**Crystals that contain magnesium with a target formation energy: a computational search**

A crystal with a formation energy of -0.55 eV/atom within 0.03 eV/atom is sought among 10 crystals that contain magnesium. The calculations, performed one candidate at a time, employ PBEsol in VASP. The following table gives the mean nearest-neighbour distance of the candidates, taken from previous calculations.

<table>
<tr><th>candidate</th><th>mean nearest-neighbour distance (Å)</th></tr>
<tr><td>MgHg3Se2S2 (Cm)</td><td>2.53</td></tr>
<tr><td>Mg5Ga2In (C222)</td><td>3.03</td></tr>
<tr><td>Mg2ScTa (Pmm2)</td><td>2.90</td></tr>
<tr><td>LiMgN (P4_2/mmc)</td><td>2.16</td></tr>
<tr><td>Mg2AsI (R3m)</td><td>2.61</td></tr>
<tr><td>GdMg2 (cubic Laves)</td><td>3.18</td></tr>
<tr><td>MgZrSb2 (R-3m)</td><td>2.92</td></tr>
<tr><td>Mg3Zn5Te8 (Pmm2)</td><td>2.66</td></tr>
<tr><td>MgZnCu2O4 (P3m1)</td><td>1.94</td></tr>
<tr><td>Mg2Sc (P6_3/mmc)</td><td>3.20</td></tr>
</table>

The choice of the next candidate is informed by earlier results for crystals that contain magnesium, in which the formation energy tends to be higher where the mean nearest-neighbour distance is larger. For the first candidate, Mg2Sc, the calculation yields 0.03 eV/atom. The value lies above the target. The next candidate, Mg2AsI, has a smaller mean nearest-neighbour distance of 2.61 Å and gives -0.64 eV/atom. From a straight line through the last two results, a mean nearest-neighbour distance of about 2.69 Å is expected to meet the target. The remaining candidate nearest to this is Mg3Zn5Te8, at 2.66 Å, giving -0.54 eV/atom. This identifies the crystal sought, and no further candidates need to be examined.